The task is to find the biaxial strain in the (001) plane at which ZrTi3Si3Ge (Pm) has a mean nearest-neighbour distance of 2.5935 Å, to within 0.0030 Å. Calculations with PET-OMat-S, run in UPET, are used for this. The setting can take only the values 0, +1.2, +2.4 and +3.6 %, and each run uses one of these.

The first run, at 0 %, gives 2.5391 Å. Result so far: too low. Physical basis for the next step: stretching a crystal usually moves its atoms apart. Next setting: +1.2 %, giving 2.5573 Å. From a linear estimate based on the last two runs, the target should be reached at roughly +3.6 %. The nearest available setting is +3.6 %, so the next run is made there. It gives 2.5935 Å. This is within the tolerance, so the search ends.